This example shows how to search for the shear strain between [100] and [001] that brings the minimum direct gap of Ba2TaAlO6 (P4/mmm) to 3.11 eV, within 0.01 eV. Each run is an HSE06@PBE calculation in GPAW 26.7.0. These calculations start from crystal structures that had been relaxed with another method, namely r2SCAN. You cannot pick any setting you like, though. A run can be carried out at 0, +1.8, +3.6 and +5.4 % only.

A first run at 0 % returns 3.17 eV.

Our first run sat at one end of the range of settings, and the value it gave was too high. The only way forward is towards the other end, so we try +3.6 % next and obtain 3.11 eV.

That falls within the tolerance, and the search is complete.